Picking one of the crystals of space group Fm-3m by its formation energy

Here is our question. Which of 8 crystals of space group Fm-3m has a formation energy of −0.7326 eV/atom, within 0.1000 eV/atom? We calculate the formation energy for one candidate at a time, using SevenNet-0 in SevenNet 0.13.0.

Before we start, let us look at what is known. Earlier calculations provide the mean nearest-neighbour distance of each candidate. The table lists them.

```json
[
  {"candidate": "AlW3", "mean nearest-neighbour distance (Å)": 2.7328},
  {"candidate": "Ca2HfSnO6", "mean nearest-neighbour distance (Å)": 2.2100},
  {"candidate": "SrZrRu2O6", "mean nearest-neighbour distance (Å)": 2.1263},
  {"candidate": "K2ReI6", "mean nearest-neighbour distance (Å)": 3.0281},
  {"candidate": "Ca6HfO8", "mean nearest-neighbour distance (Å)": 2.2672},
  {"candidate": "HfTiGe2O6", "mean nearest-neighbour distance (Å)": 2.1257},
  {"candidate": "Rb2TeBrF6", "mean nearest-neighbour distance (Å)": 2.4261},
  {"candidate": "TaW3", "mean nearest-neighbour distance (Å)": 2.7834}
]
```

Earlier results for crystals of space group Fm-3m show a trend. Those with a larger mean nearest-neighbour distance mostly have a higher formation energy. We use this to guide our choice.

We start with Ca6HfO8. The calculation gives −3.1241 eV/atom.

This result is too low. So we pick a crystal with a larger mean nearest-neighbour distance. We choose K2ReI6, whose mean nearest-neighbour distance is 3.0281 Å. It gives −0.8001 eV/atom.

This crystal is the one we wanted. The search ends after two runs.